The question addressed here is which share of Cd replaced by Mg gives CdSe (zinc blende) a mean nearest-neighbour distance of 2.586 Å, with a tolerance of 0.004 Å. The answer is obtained from r2SCAN+D3(BJ)-ATM calculations in the unnamed code. Runs can be carried out at 0, 25, 50, 75 and 100 % only.

An initial calculation at 75 % yields 2.574 Å. This is too low. Since a single run does not show in which direction to move, a second run is made at 25 %, giving 2.596 Å. A straight line through the last two runs reaches the target at about 48 %. The nearest available setting is 50 %, which gives 2.585 Å. As this lies within the tolerance, the search terminates here.